We want the volume per atom of AlBAs2 (P-4m2) to come to 17.059 Å³, within 0.050 Å³, and ask which pressure achieves this. The answer comes from PBEsol calculations in VASP. We can carry out runs at 0, 2, 4 and 6 GPa and at no other settings.

The first run, at 0 GPa, gives 18.042 Å³. So far the value is too high. Physics gives a clear hint here: pressure lowers the volume per atom. Following that hint, we move to 2 GPa and obtain 17.683 Å³. By a straight-line estimate from the two latest runs, we need about 5.5 GPa. The closest setting is 6 GPa, which gives 17.060 Å³. The search is finished, since this value is close enough to 17.059 Å³. It took three runs.

To keep track of the procedure, the table below shows every run in turn, from the first to the last.

| pressure (GPa) | volume per atom (Å³) |
|---|---|
| 0 | 18.042 |
| 2 | 17.683 |
| 6 | 17.060 |